The question here is at which pressure the lattice parameter a of AlCo (CsCl type) reaches 2.793 Å, within 0.004 Å. We answer it with SevenNet-0 calculations in SevenNet 0.13.0. We can run the calculation at 0, 5, 10, 15 and 20 GPa, and at no other setting.

At 0 GPa, the first calculation gives 2.855 Å. The result so far is too high, and pressure usually shortens the lattice parameters. On that basis the search continues with 5 GPa, which returns 2.831 Å. Following a straight line through the last two runs leads to roughly 12.9 GPa. The closest available setting, 15 GPa, yields 2.792 Å. Since this is within the tolerance, we stop here.